Here we search 10 crystals of space group Pnma for a longitudinal speed of sound of 6.67 km/s. The tolerance is 0.10 km/s. We calculate one candidate after the other with PBEsol in VASP.

Earlier calculations give the volume per atom of each candidate. Here they are.

```
candidate  volume per atom (Å³)
HfRuSi                    15.48
Sr2Sn                     36.62
LaSi                      24.76
Mg2Ge                     19.87
TiPdSi                    14.45
LaGe                      25.89
BaH2                      17.83
ZrSi                      17.31
CsBaBr3                   39.92
TaPtSi                    14.92
```

Earlier results for crystals of space group Pnma link the two properties the opposite way: a larger volume per atom mostly comes with a lower longitudinal speed of sound. This holds for crystals of space group Pnma, and we use it to guide the choice.

Our first calculation is for LaSi. It gives 4.82 km/s. The result is too low. We move to a smaller volume per atom and take TiPdSi (14.45 Å³). It gives 6.65 km/s. That is close enough to 6.67 km/s. This crystal is the one we wanted.